### Strain along [11-20] under uniaxial stress as a means of adjusting the uniaxial stress of Si6GeC5 (P31m)

The question was at which strain along [11-20] under uniaxial stress the uniaxial stress of Si6GeC5 (P31m) comes to −8.909 GPa, within 1.000 GPa. We answered it with PET-MAD-S 1.6+D3(BJ) calculations in UPET. The calculations are limited to -3, -1.5, +1.5 and +3 %.

We started at −3 % and obtained −11.562 GPa.

So far the result is too low. It is known that more stretching needs more tensile stress. The search therefore moves to −1.5 %. There the value is −5.667 GPa. The search ends without a suitable setting. The neighbouring settings −3 % and −1.5 % bracket the target of −8.909 GPa. Both results lie outside the tolerance. The nearer result is −11.562 GPa, obtained at −3 %. Linear interpolation places the target at about −2.3 %.